Goal: find the isotropic strain at which the pressure of SnO (litharge) is -2.8 GPa, give or take 0.3 GPa. The calculations are done with r2SCAN+rVV10 in the unnamed plane-wave code. The available settings are -5.8, -0.8, -0.62, +1.97, +2.51 and +5.69 %, and no others can be run.

We start at -0.62 % and get 1.0 GPa.

Given that compressing the lattice raises the pressure, and with the last value too high, the search moves on to +2.51 %. That run gives -3.6 GPa.

A linear estimate from the last two runs gives about +1.97 %. The nearest setting we can use is +1.97 %, and it gives -2.9 GPa.

With -2.9 GPa at +1.97 %, we are within range of -2.8 GPa. The search needed three runs.